At which pressure does K2GaBO4 (F-43m) have a mean nearest-neighbour distance of 1.9218 Å? A deviation of up to 0.0030 Å is accepted. The search uses PET-OMAD-S calculations run in UPET 0.3.1. No runs can be made at settings other than 0, 2.5, 5 and 7.5 GPa.

The first setting is 0 GPa. It yields 1.9295 Å.

The last result was too high. It follows from physics that pressure usually brings the atoms closer together. The search accordingly proceeds to 2.5 GPa. The run gives 1.9161 Å. Between 0 GPa and 2.5 GPa there is no further setting. Their results enclose the target of 1.9218 Å. Each result is outside the tolerance. The nearest is 2.5 GPa. It gives 1.9161 Å. The target would be reached at about 1.4 GPa on a straight line.